Finding the pressure that gives NaMnF4 (Cmmm) a chosen lattice parameter a

We look for the pressure at which the lattice parameter a of NaMnF4 (Cmmm) reaches 6.22 Å, within 0.03 Å, using PBEsol in VASP. Only the settings 0, 5, 10, 15 and 20 GPa are available for runs.

First, at 0 GPa: 6.78 Å. It is known that pressure usually shortens the lattice parameters. As the current value is too high, the search moves to 10 GPa and obtains 6.46 Å. The direction was right, so we push on to 15 GPa, which gives 6.34 Å. A straight line through the last two runs reaches the target at about 20.0 GPa. The nearest available setting is 20 GPa, which gives 6.24 Å. Since this falls within the tolerance, no further run is needed.